Using VASP 6.6.1 with r2SCAN+rVV10, we search for the share of Ga replaced by Al at which LiGaO2 (Pna2_1) reaches a band gap of 4.8 eV, within 0.1 eV. These calculations start from structures that had been relaxed with r2SCAN, not with the method used for the values themselves. Calculations are available only at the following settings: 0, 25, 50, 75 and 100 %.

The search begins at 75 %, where the result is 5.2 eV.

This lies above the target. To learn which way the value moves, we add a run at 100 %, and it gives 5.8 eV.

From a straight line through the two most recent results, the target lies at about 58 %. So the next run is at 50 %, the nearest available setting. It gives 4.8 eV.

The result lies within the tolerance, so no further runs are needed.